At which biaxial strain in the (0001) plane does the band gap of Ga2O3 (R-3c) come to 3.1 eV, within 0.1 eV? We answer this with PBEsol calculations in Quantum ESPRESSO. Calculations are only available at the following settings: -3, -1.5, 0, +1.5 and +3 %.

At 0 %, the first run gives 2.7 eV. The result is too low, and with just one run the direction is unclear. We therefore try -1.5 %, which gives 2.9 eV. Following a straight line through the last two runs, the target falls at about -3.0 %. So the next run is at -3 %, the nearest available setting, giving 3.1 eV. With that, the result is within the tolerance and the search is done.